### Search over share of Cd replaced by Co for a chosen density of states near the Fermi level of CdO (rock salt)

For CdO (rock salt), the share of Cd replaced by Co that gives a density of states near the Fermi level of 1.6 states/eV per atom, within 0.1 states/eV per atom, is sought with PBEsol calculations in VASP 6.6.1. The search is limited to runs at 0, 25, 50, 75 and 100 %.

A first calculation at 75 % yields 1.2 states/eV per atom.

This is below the target. To find the direction, a second run follows at 100 %, giving 1.5 states/eV per atom. This is within tolerance of the target, 1.6 states/eV per atom, and the search ends after two runs.